Our target is an in-plane stress of 0.414 GPa for K3CO3F (R-3c), with a tolerance of 0.090 GPa. The quantity to vary is the biaxial strain in the (10-10) plane. Calculations are done with PBE in Quantum ESPRESSO 7.5. The allowed settings are -2, -1, +1 and +2 %, and no others.

We begin at +2 %. The result is 0.818 GPa.

Physics helps here: more stretching needs more tensile stress. The current value is too high. So we move to +1 %. Its result is 0.443 GPa. This is within the tolerance. The search ends here.